Using PBE+D3(BJ) in CP2K 2026.2, runs at several settings of the strain along [0001] under uniaxial stress are made until the transverse strain of In3AsPN (P3m1) lies within 0.04 % of 0.44 %. Calculations are available only at -1.5, -0.75, +0.75 and +1.5 %.

The first run, at +0.75 %, gives -0.21 %.

Given that a crystal that is stretched in one direction usually shrinks across it and that the present value is too low, the next run uses -1.5 %. Its result is 0.44 %. The target value 0.44 % is reached within the tolerance, which ends the search.